Out of 9 crystals of two elements, which one has a density of 6.771 g/cm³ (within 0.200 g/cm³)? To find out, we calculated the density for the candidates one after the other, using PBE+D3(BJ) in Quantum ESPRESSO. The table below lists the mean atomic mass of each candidate, which we already know.

```
candidate         mean atomic mass (u)
SnO (P4/nmm)                     67.35
SnH4 (Pban)                      24.55
CuSe (Cmcm)                      71.26
LiIn (CsCl type)                 60.88
ZnCl2 (P4_2/nmc)                 45.43
Tl2O (R-3m)                     141.59
BiSb (R3m)                      165.37
SnS2 (Fd-3m)                     60.94
Sb8Te9 (R-3m)                   124.85
```

Among crystals of two elements, earlier results show that a higher density is mostly found where the mean atomic mass is higher. This guided our choice.

1. The first candidate is ZnCl2, and its density comes out as 3.149 g/cm³.
2. Since this is too low, the next candidate should have a higher mean atomic mass. We chose Sb8Te9 (124.85 u) and got 6.632 g/cm³.

This matches 6.771 g/cm³ within the tolerance, so the search is over.